### Steering the strain normal to the plane of LaYAl2S6 (R32) with the biaxial strain in the (0001) plane

The goal is to find the biaxial strain in the (0001) plane at which the strain normal to the plane of LaYAl2S6 (R32) comes to 4.08 %, give or take 0.30 %. The tool for this is CHGNet 0.3.0, run in the chgnet package. Runs were possible at a fixed set of values, namely -2.4, -1.2, +1.2 and +2.4 %.

The search begins at +1.2 %, which gives -1.57 %.

The result is too low. Basic physics says that a crystal that is stretched in a plane usually gets thinner across it. This makes -2.4 % the sensible next setting. It returns 4.07 %.

This result is close enough to the target of 4.08 %. The search is over after two runs.